### Tuning the in-plane stress of SiO2 (rutile) by biaxial strain in the (001) plane

At which biaxial strain in the (001) plane does the in-plane stress of SiO2 (rutile) come to -10.932 GPa, within 0.900 GPa? We answer this with calculations using MACE-MPA-0 in MACE. We restrict the calculations to the settings -2, -1, +1 and +2 %, since the setup admits no others.

The first run, at -1 %, gives -4.994 GPa.

The current value is too high. Since more stretching needs more tensile stress, the search moves to -2 %, which gives -10.601 GPa. That meets the tolerance, so no further run is needed.